Searching among crystals of two elements for a chosen density

Which of 15 crystals of two elements has a density of 13.7 g/cm³, within 0.4 g/cm³? We answer this by calculating candidates one by one with PBE in the unnamed code.

We already know the mean atomic mass of every candidate, as the table below shows.

```
candidate	structure	mean atomic mass (u)
Ni3Si	P1	51
Ga4O	P-6m2	59
ZrB2	fluorite	38
W2Si3	Cmmm	90
Si2S	I4/mmm	29
RbBr	Immm	83
Ru4B	C2/m	83
Ta5C	P4/mmm	153
Zr2F3	Pmmm	48
Ga3I2	P-6m2	93
Si3Cl2	P6/mmm	31
Mg5Se	P-3m1	33
BeH	Pnma	5
InO2	cubic Laves	49
Hf5F	P6/mmm	152
```

The choice is guided by a trend seen in earlier results for crystals of two elements: a higher mean atomic mass mostly comes with a higher density.

The search opens with Zr2F3, whose density is 3.5 g/cm³.

The value lies below the target, so the next candidate should have a higher mean atomic mass. We choose Ta5C (153 u) and obtain 13.9 g/cm³.

This is the crystal that was sought, so the search ends here.